## Setting the mean nearest-neighbour distance of Si (diamond) by strain along [111] under uniaxial stress

For Si (diamond), the strain along [111] under uniaxial stress is varied until the mean nearest-neighbour distance lies within 0.002 Å of 2.326 Å. The mean nearest-neighbour distance at each setting is calculated with PBEsol in Quantum ESPRESSO 7.5. Runs are available only at -3, -2, -1 and 0 %.

At 0 %, the starting point, the result is 2.352 Å.
Because stretching a crystal usually moves its atoms apart, a value that is too high calls for a move toward -2 %. That run gives 2.327 Å.
The value falls inside the tolerance, and the search ends here.